At which pressure does the lattice parameter a of CdHgTeS (R3m) reach 4.3655 Å, within 0.0030 Å? PBEsol calculations in VASP answer this. Runs are possible at 0, 0.5, 1 and 2 GPa, and at no other setting.

At 2 GPa, the first calculation yields 4.3120 Å. The current result is too low. We use the fact that pressure usually shortens the lattice parameters and choose 1 GPa as the next setting. This run gives 4.3383 Å. The last two runs, joined by a straight line, reach the target near −0.03 GPa. The run at 0 GPa, the nearest setting, returns 4.3673 Å. This matches the target 4.3655 Å within the tolerance, so no further run is needed. The search uses three runs.

The following table collects the runs in the sequence in which they are carried out.

```
pressure (GPa)	a (Å)
2	4.3120
1	4.3383
0	4.3673
```